Using r2SCAN in VASP 6.6.1, we calculate the minimum direct gap of 10 crystals of space group P3m1 one by one until a value of 0.7 eV, within 0.1 eV, is found. Relaxation of the crystal structures had been carried out earlier, with PBE. The table below lists the known mean atomic mass of every candidate.

| candidate | mean atomic mass (u) |
|---|---|
| LaAgSO | 73.7 |
| AlIn2P3 | 58.3 |
| AlGaIn2As4 | 78.3 |
| HfSi4C5 | 35.1 |
| ZrSiC2 | 35.8 |
| YAl4BN6 | 24.3 |
| Al3AsP2 | 36.3 |
| Ba2SO | 80.7 |
| Si4GeC5 | 24.5 |
| ZnBeO2 | 26.6 |

Earlier results for crystals of space group P3m1 show that those with a higher mean atomic mass mostly have a smaller minimum direct gap. This tendency guides the choice among the candidates.

The search begins with Al3AsP2. Its minimum direct gap is 2.8 eV.

This is too high, so a crystal with a higher mean atomic mass comes next: LaAgSO, whose mean atomic mass is 73.7 u. It gives 0.3 eV.

Because this is too low, the search moves to AlIn2P3, a crystal with a lower mean atomic mass of 58.3 u. Its result is 1.6 eV.

For the wanted crystal, the guiding rule and the computed results point to a mean atomic mass in the range from 58.3 u to 73.7 u. None of the candidates not yet tried lies within that range, and so the search stops after the three runs. The nearest value we obtained was 0.3 eV, for LaAgSO.